# Searching crystals that contain lithium for a target band gap

The search covers 11 crystals that contain lithium and looks for a band gap of 2.658 eV ± 0.100 eV. Each candidate gets its own PBE+U calculation in the unnamed code. Earlier calculations supply the volumes per atom listed here for all candidates.

| candidate | volume per atom (Å³) |
|---|---|
| Li2TiWO6 (P4/m) | 10.875 |
| Li2ZnSeO (P4/mmm) | 12.924 |
| Li2ZrWO6 (P4/m) | 11.911 |
| LiLaZrTiO6 (P2/m) | 12.706 |
| Li2O (Pn-3m) | 12.061 |
| Li2WPbO6 (P4/m) | 12.356 |
| Li3In2CoO6 (C2/m) | 10.362 |
| Li2WGeO6 (P4/m) | 10.387 |
| LiCoO2 (R-3m) | 8.253 |
| Li3InCo2O6 (C2/m) | 9.303 |
| LiInO2 (R-3m) | 11.299 |

In crystals that contain lithium, a larger volume per atom usually comes with a smaller band gap, according to earlier results. The search relies on this.

For LiLaZrTiO6, the first candidate, the calculation gives 2.306 eV. That is too low, so the next candidate has a smaller volume per atom: Li2O, at 12.061 Å³. It gives 2.716 eV. That is within the tolerance, so this crystal is the one sought. The search stops here.